**Selecting among crystals that contain nitrogen by effective hole mass**

Which of 9 crystals that contain nitrogen has an effective hole mass of 1.119 mₑ, within 0.030 mₑ? To answer this, the effective hole mass is calculated with SCAN in VASP 6.6.1 for one candidate after another. The crystal structures had been relaxed with r2SCAN before these calculations were run.

The following table gives the minimum direct gap of the candidates, based on earlier calculations.

```
candidate      structure  minimum direct gap (eV)
Hf3Si6Ge3N16          P1                     3.36
Y2Sc2InN5           C2/m                     1.60
YSc4N5              R-3m                     1.19
Y2Sc2GaN5           C2/m                     1.64
LaHfNO2       I2_12_12_1                     3.10
AlGaInN3            I4mm                     1.89
Sc3Ge2N3O4         I-4m2                     2.48
B6AsN5                Cm                     1.48
Y2Sc2AlN5           C2/m                     1.45
```

For crystals that contain nitrogen, earlier results indicate that the effective hole mass is mostly larger where the minimum direct gap is larger. The choice of candidates follows this trend.

Starting with Y2Sc2InN5, the calculated effective hole mass is 0.581 mₑ. The result is below the target. We therefore move to a crystal with a larger minimum direct gap, namely AlGaInN3 (1.89 eV), which gives 0.695 mₑ. From the last two results, a straight line reaches the target at a minimum direct gap of roughly 2.97 eV. The remaining candidate closest to this is LaHfNO2, at 3.10 eV, and it gives 1.164 mₑ. Since the value is too high, the next choice is Sc3Ge2N3O4, with a smaller minimum direct gap of 2.48 eV. The result is 1.134 mₑ. With this result, the search for a crystal near 1.119 mₑ is complete.